At which biaxial strain in the (001) plane does the volume per atom of SiO2 (I-42d) come to 15.757 Å³, within 0.030 Å³? Calculations with PBE, run in CP2K 2026.2, are used to answer this. Runs can be performed at the following settings only: 0, +0.5, +1 and +1.5 %.

At 0 %, the first result is 15.707 Å³. So far the result is too low. It is known that stretching a crystal usually gives it more volume. The next setting was therefore +1 %, which gave 15.989 Å³. Since the target falls between the results at 0 % and +1 %, a setting between them, +0.5 %, is tried. It gives 15.837 Å³. No setting meets the target. The results for the neighbouring settings 0 % and +0.5 % bracket 15.757 Å³, yet both fall outside the tolerance. 0 % comes closest, at 15.707 Å³. A straight line between the two results reaches the target near +0.19 %.